**Tuning the mean nearest-neighbour distance of MnTe (NiAs type) by biaxial strain in the (0001) plane**

The question is which biaxial strain in the (0001) plane gives MnTe (NiAs type) a mean nearest-neighbour distance of 2.741 Å, within 0.002 Å. Runs at several settings with PBEsol in GPAW 26.7.0 answer it. For reference, the available settings are -2, -1, 0, +1 and +2 %, and no others.

Starting at 0 %, the calculation gives 2.767 Å. So far the result is too high, and stretching a crystal usually moves its atoms apart. The search therefore continues with -2 %, and the value becomes 2.741 Å. That is close enough to the target of 2.741 Å, and the search stops here.